A screen of crystals of space group Amm2 for a chosen longitudinal speed of sound

Which of 11 crystals of space group Amm2 has a longitudinal speed of sound of 3.95 km/s, within 0.10 km/s? To answer this, we run MACE-MPA-0 calculations in MACE 0.3.16, one candidate at a time. Earlier calculations give the volume per atom of each candidate, as listed below.

\begin{tabular}{lr}
\hline
candidate & volume per atom (Å³) \\
\hline
Cu4Hg2GeSnTe8 & 30.619 \\
BaScSiGe & 27.206 \\
Hf4Ti4CN7 & 10.817 \\
Ti3CoPd2Ge3 & 15.086 \\
TaNbN2 & 10.907 \\
Mg2Zn2TeS3 & 24.073 \\
TaV2CN2 & 9.676 \\
Ba3LaTaAl3O12 & 12.570 \\
ZrHfCo4Si3Ge & 13.777 \\
Pd3PtSi2Ge2 & 15.055 \\
SrCaRu2O6 & 12.050 \\
\hline
\end{tabular}

To choose the next candidate, I rely on earlier results for crystals of space group Amm2: those with a larger volume per atom mostly have a lower longitudinal speed of sound.

For the first candidate, Pd3PtSi2Ge2, we obtain 4.48 km/s. Because the result is too high, we move to a larger volume per atom and choose Ti3CoPd2Ge3 (15.086 Å³). Its result is 5.56 km/s. The rule of thumb fails for Ti3CoPd2Ge3, whose result lies further from the target. Clearly the volume per atom does not tell the whole story, and the search goes on. With the result above the target, we turn to a larger volume per atom. The candidate Mg2Zn2TeS3 has a volume per atom of 24.073 Å³ and gives 4.66 km/s. Since the last value is too high, the next candidate is BaScSiGe, with a larger volume per atom of 27.206 Å³. We obtain 3.89 km/s. The search stops here, after four runs, because this crystal meets the target closely enough.